Target: a lattice parameter a of 4.1396 Å for BaNb2PbO6 (P4/mmm), within 0.0050 Å. Setting varied: share of Nb replaced by Zr. Method: PBEsol in Quantum ESPRESSO. For this question, the choice is limited to 0, 25, 50, 75 and 100 %, since those are the only settings at which runs are possible.

Starting at 25 %, we obtain 4.0854 Å. That is too low, and a single run does not tell us which way to move. A second run at 75 % gives 4.1404 Å. This run, at 75 %, gives 4.1404 Å and meets the target. We stop here after two runs. By interpolation between the runs, the value would hit 4.1396 Å exactly at roughly 74.3 %.